# Screening of crystals of space group Fm-3m by mean nearest-neighbour distance

Of 16 crystals of space group Fm-3m, the one whose mean nearest-neighbour distance equals 2.9382 Å to within 0.0400 Å is to be identified. Calculations are done singly, with PBEsol using VASP.

The candidates and their known values of the mean atomic mass are listed below.

| candidate | mean atomic mass (u) |
|---|---|
| LaCe7 | 140 |
| KNa2InF6 | 31 |
| CaLaNi2O6 | 39 |
| Cs2AuAsI6 | 130 |
| Ca2RuBiO6 | 49 |
| CsKCd2Cl6 | 61 |
| FeCo8Se8 | 68 |
| BaSrHf2O6 | 68 |
| Li3Ag | 32 |
| Rb2MnF6 | 38 |
| Ni3Pd | 71 |
| Rb2PdI6 | 115 |
| Ba2ZnTeO6 | 56 |
| Cs2MnH6 | 36 |
| Cu3Si | 55 |
| K2CoAgF6 | 36 |

In earlier work on crystals of space group Fm-3m, crystals with a higher mean atomic mass have mostly shown a larger mean nearest-neighbour distance. The next candidate is chosen with this in mind.

For CaLaNi2O6, the first candidate, the calculation gave 2.0261 Å.

The value lies below the target. The next calculation was for Rb2PdI6, which has a higher mean atomic mass (115 u), and the result was 2.9519 Å.

This identifies the crystal in question, and no further candidates were examined.